## Setting the volume per atom of NiF2 (P4_2/mnm) through the biaxial strain in the (001) plane

The biaxial strain in the (001) plane is sought at which the volume per atom of NiF2 (P4_2/mnm) reaches 11.72 Å³, within 0.02 Å³. This is answered by calculations with PET-OMat-S in UPET 0.3.1. Runs are possible only at -1.6, -0.8, 0, +0.8 and +1.6 %.

The search is started at 0 %. The result is 11.51 Å³. The present value is too low. The side to search is set by a known relation: stretching a crystal usually gives it more volume. Accordingly +0.8 % is used. It yields 11.62 Å³. A straight line through the last two runs reaches the target at about +1.53 %. The nearest available setting is +1.6 %. It gives 11.73 Å³. The target of 11.72 Å³ is therefore reached within the tolerance. The search stops here.